### The minimum direct gap of B5P4N (Cm) as a function of strain along [010] under uniaxial stress

To pin down the strain along [010] under uniaxial stress at which B5P4N (Cm) had a minimum direct gap of 1.054 eV, within 0.008 eV, a series of PBEsol runs was made in VASP. Only a fixed set of settings was available for the simulations: -3, -2, -1 and 0 %.

The first run, at 0 %, gave 1.089 eV. Since the first run, at one end of the settings, had landed too high, the remaining candidates all lay on one side of it. The calculation at -1 % followed and returned 1.050 eV. The value was within the tolerance of the target, which ended the search after two runs. Interpolated from the runs, the setting for exactly 1.054 eV came out at about -0.90 %.